### Finding the strain along [1-100] under uniaxial stress that gives GaInAsN (P3m1) a set volume per atom

The task is to set the strain along [1-100] under uniaxial stress so that the volume per atom of GaInAsN (P3m1) is 19.31 Å³, give or take 0.01 Å³. We use AM05 calculations in SIESTA. Only the following settings are possible for the runs: 0, +1.2, +2.4 and +3.6 %.

The first run is at +2.4 %. It gives 19.36 Å³.

The value so far is too high. We know that stretching a crystal usually gives it more volume. So the next run used +1.2 %. It gave 19.31 Å³. That is close enough to the target of 19.31 Å³. The search stops here.